At which biaxial strain in the (010) plane does the minimum direct gap of ZnBe10CdO12 (P1) come to 3.16 eV, within 0.01 eV? I answered this with calculations using PBE in VASP 6.6.1. Only 0, +1, +2 and +3 % can be used as settings.

At 0 %, the first calculation yields 3.24 eV. First run: an extreme setting, and the value is too high. There is nothing further out in that direction, so the search moves the other way. +2 % gives 3.06 eV. Drawing a straight line through the two most recent results puts the target at roughly +0.9 %. The nearest setting I can use is +1 %. It gives 3.15 eV. The value is within the tolerance, so the search was complete after three runs.